**Screening crystals that contain mercury by their effective electron mass**

Which of these 9 crystals that contain mercury has an effective electron mass of 0.54 mₑ, within 0.02 mₑ? The effective electron mass is calculated for one candidate at a time with PW91 in GPAW. Relaxation of the structures was done separately, with PBE. From earlier calculations, we already know the minimum direct gap of every candidate. The table lists them.

| candidate | minimum direct gap (eV) |
|---|---|
| Zn2CdHgTe4 (Cm) | 0.32 |
| Zn5Hg3S8 (P3m1) | 0.50 |
| Na2HgO2 (I4/mmm) | 1.88 |
| Mg3CdHg2Te6 (Pm) | 0.47 |
| AgHgAsS3 (Cc) | 1.28 |
| Mg2Zn3Hg3S8 (P3m1) | 0.37 |
| HgPbS2 (P3m1) | 0.81 |
| MgZn2Hg3S6 (P3m1) | 0.31 |
| Zn3HgS4 (P3m1) | 0.78 |

Earlier results for crystals that contain mercury show that those with a larger minimum direct gap mostly have a larger effective electron mass. We use this to choose the next candidate.

The search opens with Mg2Zn3Hg3S8, whose effective electron mass is 0.11 mₑ.

The result is too low. We move to AgHgAsS3, whose minimum direct gap is larger at 1.28 eV, and get 0.56 mₑ.

This is the one. No further candidates are needed.